We want to find the pressure at which HfTiS2O2 (Cmmm) has a lattice parameter c of 3.176 Å, give or take 0.005 Å. To get there, we run MACE-MPA-0 in MACE. Keep in mind that the choices are 0, 4, 8, 12 and 16 GPa. We can't do a run at any other setting.

At 0 GPa, the result is 3.209 Å. We know that pressure usually shortens the lattice parameters. With the current value too high, the sensible next step is 8 GPa, and that gives 3.151 Å. If you draw a straight line through the last two points, it reaches the target near 4.6 GPa. So we go to 4 GPa, the closest available, and get 3.176 Å. That's within the tolerance of the target, so we can stop here.